**Finding a crystal with a wanted bulk modulus among crystals of the CsCl type**

The question is which of 11 crystals of the CsCl type has a bulk modulus of 43.95 GPa, within 5.00 GPa. We calculate the bulk modulus with MACE-MPA-0 in MACE 0.3.16, one candidate at a time.

The table below lists the volume per atom of each candidate, taken from earlier calculations.

| candidate | volume per atom (Å³) |
|---|---|
| AgPb | 24.83 |
| AlNi | 12.00 |
| GaRu | 14.02 |
| LaMg | 31.16 |
| InNi | 15.60 |
| LuAg | 22.71 |
| LiPd | 13.47 |
| ScCu | 17.34 |
| InPd | 17.84 |
| MoSb | 18.10 |
| GaNi | 12.42 |

Earlier results for crystals of the CsCl type show that those with a larger volume per atom mostly have a lower bulk modulus. We use this to guide the choice of candidates.

The search begins with LiPd, with a bulk modulus of 61.47 GPa.

That is too high, so the next candidate should have a larger volume per atom. We chose InNi, whose volume per atom is 15.60 Å³, and it gives 117.85 GPa.

Here the rule of thumb fails. InNi moves away from the target, so more than the volume per atom matters. Since the value is too high, we picked AgPb, which has a larger volume per atom of 24.83 Å³. The result is 44.55 GPa.

This crystal meets the target within the tolerance, so no further candidates were needed after three runs.